Among 10 crystals that contain carbon, we look for one with a band gap of 3.335 eV, within 0.100 eV. We calculate candidates one by one with r2SCAN in GPAW. Before these calculations, we relax the crystal structures with r2SCAN+D3(BJ). For each candidate, the table gives the known mean atomic mass.

| candidate | structure | mean atomic mass (u) |
|---|---|---|
| ZnH6C2 | P2_1/c | 10.6 |
| GeC | P6_3/mmc | 42.3 |
| AgCNO | P2_1/m | 37.5 |
| GeC | WC type | 42.3 |
| GeC | rock salt | 42.3 |
| AgCSN | P2_1/m | 41.5 |
| Ag2C2SN2O | Pm | 39.5 |
| Hf2CS2 | I4/mmm | 86.6 |
| GeC | NiAs type | 42.3 |
| Sn2CS2 | I4/mmm | 62.7 |

Among crystals that contain carbon, a higher mean atomic mass mostly goes with a smaller band gap, according to earlier results. This guides our next pick.

We begin the search with ZnH6C2 and obtain 4.705 eV. We need a lower value, so we choose AgCNO, with a higher mean atomic mass of 37.5 u. Its result is 3.371 eV. AgCNO gives 3.371 eV, which meets the target of 3.335 eV.